# Share of Sb replaced by P as a control on the density of GaSb (zinc blende)

The aim is to find the share of Sb replaced by P at which GaSb (zinc blende) attains a density of 5.1 g/cm³, to within 0.1 g/cm³. Calculations with r2SCAN+D4 in VASP 6.6.1 provide the answer. We restrict the runs to 0, 25, 50, 75 and 100 %, and no intermediate settings are computed.

We begin at 0 % and obtain 5.6 g/cm³. With the first run at the edge of the range and its value too high, every remaining candidate lies on one side. The search turns to 50 % and obtains 5.1 g/cm³. This meets the target of 5.1 g/cm³ within the tolerance, so no further runs are needed.